The task is to find, among 13 crystals of four elements, one with a maximum zone-centre phonon frequency without LO shift of 330 cm⁻¹, give or take 20 cm⁻¹. Each candidate is calculated in turn with PET-OMAD-S in UPET. For every candidate, the mean atomic mass is already known:

```
candidate           mean atomic mass (u)
NbWAsP3 (Cm)                       74.10
GaInSbAs (R3m)                     95.31
GaTlAsP (R3m)                      95.00
AlGa4In3N8 (Pm)                    47.65
BaSrTi2O6 (P4mm)                   41.67
YMg2AsC (P4mm)                     44.89
Mg2ZnPbTe4 (Cm)                   103.95
BSbAsP (R3m)                       59.62
CdHgTeSe (Pmm2)                   129.89
TaNbRuN3 (Amm2)                    69.49
ZrHfTi2N4 (R3m)                    52.68
Al6SbAs3P2 (Cm)                    47.53
SrCaW2Se6 (P4/mmm)                 96.92
```

In earlier results for crystals of four elements, those with a higher mean atomic mass mostly had a lower maximum zone-centre phonon frequency without LO shift. This rule shapes which candidate comes next.

The first calculation is for NbWAsP3. It yields 415 cm⁻¹. This is above the target. A candidate with a higher mean atomic mass should help, and GaTlAsP has one, at 95.00 u. Its result is 327 cm⁻¹. That makes this crystal the answer. It took two runs to find it.